Matching a wanted effective electron mass among crystals of space group Pmmm

To find which of 8 crystals of space group Pmmm reaches an effective electron mass of 0.277 mₑ, to within 0.009 mₑ, the candidates go through PBE calculations in SIESTA one at a time. These calculations start from structures that had already been relaxed with PBEsol.

Earlier calculations supply one number per candidate, the band gap:

| candidate | band gap (eV) |
|---|---|
| HfSi2SnO8 | 1.9 |
| ZrHfGeSnO8 | 1.2 |
| HfGeSn2O8 | 1.1 |
| Cs2Pb2I3Br3 | 1.2 |
| Ti2GeSnO8 | 1.3 |
| SrSiGePbO6 | 0.3 |
| Zr2HfGeO8 | 1.3 |
| HfSiSn2O8 | 1.5 |

Earlier results for crystals of space group Pmmm show that those with a larger band gap mostly have a larger effective electron mass. This guides the choice of the next candidate.

1. For Cs2Pb2I3Br3, the first candidate, the result is 0.154 mₑ.
2. The result lies below the target. We move to a crystal with a larger band gap, HfSiSn2O8 (1.5 eV), and get 0.281 mₑ.

This crystal meets the target, and the search stops here.